Tuning CaIrO3 (Cmcm) to a set mean nearest-neighbour distance through the pressure

Question: at which pressure does the mean nearest-neighbour distance of CaIrO3 (Cmcm) reach 2.0672 Å, within 0.0020 Å? Calculations with PET-OMat-S in UPET 0.3.1 answer it. Runs are available only at 0, 4, 8, 12 and 16 GPa.

The search starts at 4 GPa. The result is 2.0775 Å. So far the value is too high. The search moves to 12 GPa because pressure usually brings the atoms closer together. Result: 2.0566 Å.

A straight line through the two latest runs meets the target at about 7.9 GPa. At 8 GPa, the nearest setting, the run gives 2.0667 Å. This is within the tolerance. The search ends.